**A search of crystals that contain magnesium for a target Debye temperature**

Here we search 11 crystals that contain magnesium for one with a Debye temperature of 320 K, accepting a deviation of 7 K. The calculations, made one candidate at a time, use PET-OMat-S+D3(BJ) in UPET. Before we begin, we collect the known values of mean atomic mass for all candidates in a table.

```
candidate	structure	mean atomic mass (u)
MgZnCd2Te4	P3m1	103
MgCdSn2As4	I-4	84
MgZn2Cd2Te5	R3m	102
Mg2SiPbP4	I-4	51
MgZn2Cd3S6	P3m1	57
MgZnCd3Te5	R3m	106
MgMnSe2	Cm	59
MgSn2I3Br3	P-31m	98
Mg5Zn3Te2Se6	P1	65
Y2MgS4	spinel	47
Mg3ZnO4	Pm-3m	25
```

Within crystals that contain magnesium, earlier results show that the Debye temperature is mostly lower when the mean atomic mass is higher. This observation guides the choice that follows. To begin with, we calculate MgCdSn2As4 and find a Debye temperature of 223 K. Since the value is too low, the next candidate should have a lower mean atomic mass. We take Mg5Zn3Te2Se6 (65 u) and find 224 K. Because this is too low, the next run is for Mg2SiPbP4, a crystal with a lower mean atomic mass (51 u). It yields 324 K. With this result we have found the crystal we were looking for, and no further candidates need to be examined.